This search aims to find the biaxial strain in the (001) plane at which MgPb2SeS2 (Imm2) attains a volume per atom of 23.764 Å³, to within 0.070 Å³, using PET-OMat-S calculations in UPET. Runs were possible at -4.5, -3, -1.5 and 0 % and at no other settings, which limits the question to these points.

A first calculation at -3 % gives 24.223 Å³. The value so far was too high. Because stretching a crystal usually gives it more volume, the next run used -4.5 %, which gave 23.773 Å³. The value is therefore acceptable, and the search concludes after two runs in total.